Finding the biaxial strain in the (001) plane that gives NiSi2 (fluorite) a wanted density

We look for the biaxial strain in the (001) plane that brings the density of NiSi2 (fluorite) to 4.69 g/cm³, allowing a deviation of 0.01 g/cm³. The runs are PBE calculations carried out in VASP. Here the available settings are -1.5, 0, +1.5 and +3 %, and results exist for no others.

A first calculation at 0 % yields 4.73 g/cm³. We know that stretching a crystal usually lowers its density. With the value so far too high, this tells us to continue with +3 %, and that run yields 4.65 g/cm³. Taking the last two runs as points on a straight line puts the target at roughly +1.5 %. Running at +1.5 %, as near to that as the settings allow, gives 4.69 g/cm³. The result agrees with 4.69 g/cm³ to within the tolerance, and no further runs are needed.